The runs below search 14 crystals that contain aluminium for one with a density of 6.8 g/cm³, within 0.2 g/cm³. Candidates are taken in turn, and each is calculated with PET-OMAD-S in UPET 0.3.1. For every candidate, the mean atomic mass is known in advance and is listed in the following table.

| candidate | mean atomic mass (u) |
|---|---|
| AlAg (Pmmn) | 67.43 |
| Sc4AlN5 (C2/m) | 27.68 |
| AlIn5Sb4AsN (Pm) | 98.09 |
| Al4PN3 (Pm-3m) | 22.62 |
| Al5GaP6 (P3m1) | 32.54 |
| Nb5Al2C3 (R-3m) | 55.45 |
| Nb6AlSb (Pm-3) | 88.27 |
| TiAl (I4_1/amd) | 37.42 |
| Al2Ga3As5 (I-4m2) | 63.77 |
| Al7Cu3Ir2Ru2 (P4mm) | 69.01 |
| Al2B3P4N (Cm) | 22.43 |
| Al4RuMo (Cmmm) | 50.82 |
| AlGa3InN5 (R3m) | 42.10 |
| AlGaAsP (P3m1) | 50.65 |

For crystals that contain aluminium, earlier results show that the mean atomic mass and the density mostly rise together, with a higher mean atomic mass usually meaning a higher density. This pattern guided which candidates were tried.

Calculating Al7Cu3Ir2Ru2 first yields a density of 8.8 g/cm³. To bring the value down, the search turns to AlGa3InN5, which has a lower mean atomic mass of 42.10 u. Its result is 5.8 g/cm³. A straight line through the last two results puts the target at a mean atomic mass of about 51.07 u. Of the candidates left, Al4RuMo comes closest, with 50.82 u, and gives 5.9 g/cm³. The result is too low. A crystal with a higher mean atomic mass is chosen next, namely Al2Ga3As5, with 63.77 u, and the calculation gives 4.6 g/cm³. Contrary to the rule of thumb, Al2Ga3As5 took the value further from the target. The mean atomic mass evidently does not decide the outcome by itself, and the search goes on. To bring the value up, the search turns to AlAg, which has a higher mean atomic mass of 67.43 u. Its result is 7.0 g/cm³. That result matches the target of 6.8 g/cm³, so this crystal is the one that was sought.